### Finding the strain along [001] under uniaxial stress that gives B2PN (P-4m2) a chosen mean nearest-neighbour distance

We want to find the strain along [001] under uniaxial stress at which B2PN (P-4m2) has a mean nearest-neighbour distance of 1.7425 Å, within 0.0007 Å. To find it, we use calculations with PBEsol, carried out in Quantum ESPRESSO 7.5. Calculations are available only at the following settings: 0, +1.5, +3 and +4.5 %.

Our starting point is 0 %, which gives 1.7280 Å. The value so far is too low. Since stretching a crystal usually moves its atoms apart, the next setting should lie on the side this indicates, so we try +3 %. It gives 1.7372 Å. A linear estimate from the last two runs puts the target at about +4.7 %. The nearest setting we can use is +4.5 %, and it gives 1.7426 Å. This is within the tolerance of the target, so the search ends here.

To summarize, the table that follows gives each run in turn, in the order in which they were made.

```
strain (%)  mean nearest-neighbour distance (Å)
0                                        1.7280
3                                        1.7372
4.5                                      1.7426
```